# Selection of a crystal with a given density from crystals of space group Pm

Among 14 crystals of space group Pm, one with a density of 2.06 g/cm³ ± 0.10 g/cm³ is to be found. WC calculations in SIESTA 5.4.2 are made for one candidate at a time.

For each candidate, the mean atomic mass is known beforehand. These values are listed here.

```
candidate      mean atomic mass (u)
ZnIn6SiN8                        56
BaPbC2S2N2Cl2                    53
Ti2PdPtSi4                       64
GeSn2C                           81
Mg2ZnCd5O8                       50
ZrNbPd2Si4                       64
Ti2TaNbSi8                       50
K4Na4AsPCl2                      35
ZnAl6SiN8                        23
ZnGa6SiN8                        39
Ga4AsP3                          56
Zr3Ti5Si8                        46
Zr5Hf3Si8                        76
Ni2Pt2Si3Ge                      83
```

Earlier results for crystals of space group Pm show that those with a higher mean atomic mass mostly have a higher density. This was used to guide the choice of candidates.

The first candidate is BaPbC2S2N2Cl2, for which 4.13 g/cm³ is obtained. With the result above the target, K4Na4AsPCl2 is calculated next, as its mean atomic mass of 35 u is lower. This yields 2.05 g/cm³. The search is complete at this point. The crystal sought is this one, found after two runs.